**Pressure needed for a chosen mean nearest-neighbour distance in Al7GaN8 (P3m1)**

The question is which pressure gives Al7GaN8 (P3m1) a mean nearest-neighbour distance of 1.9039 Å, within 0.0007 Å. It was answered by calculations with PBE in VASP. Calculations are available only at the following settings: 0, 1.5, 3 and 4.5 GPa.

The first run, at 0 GPa, gives 1.9086 Å. The value so far is too high. Since pressure usually brings the atoms closer together, the next setting to try is 1.5 GPa, which gives 1.9038 Å. This is within the tolerance of the target, so the search stops here after two runs. An interpolation between the runs puts the point where the value equals 1.9039 Å at about 1.47 GPa.